### Search among crystals of space group I-42m for a crystal with a set band gap

It is to be found which of 10 crystals of space group I-42m reaches a band gap of 2.939 eV to within 0.100 eV. For this, PBEsol calculations in Quantum ESPRESSO are run on one candidate at a time.

Below, the candidates are listed together with their volume per atom, known from earlier calculations.

| candidate | volume per atom (Å³) |
|---|---|
| Li2AgPSe4 | 22.58 |
| BaRu2PbO6 | 12.41 |
| Ag2HgSiTe4 | 30.80 |
| ZrSi2GeO8 | 9.61 |
| Rb2KTaO8 | 15.89 |
| ZnAu2SnS4 | 22.09 |
| Al2GaBN4 | 9.36 |
| Zr3HfO8 | 11.04 |
| Sc2GaInCd2C4 | 15.89 |
| Al3InP4 | 21.50 |

The selection is guided by a trend seen in earlier results for crystals of space group I-42m: where the volume per atom is larger, the band gap is mostly smaller. A first calculation was made for Li2AgPSe4, giving 1.218 eV. The value is too low. The search moves to a smaller volume per atom. For Sc2GaInCd2C4, with 15.89 Å³, the result is 0.413 eV. With Sc2GaInCd2C4, the result moved in the wrong direction, contrary to the rule of thumb. The volume per atom alone is evidently not decisive, and the search was carried on. Since the result was too low, Al2GaBN4 was chosen next for its smaller volume per atom of 9.36 Å³. A value of 2.973 eV was obtained. The target is reached with Al2GaBN4, whose result is 2.973 eV, after three runs.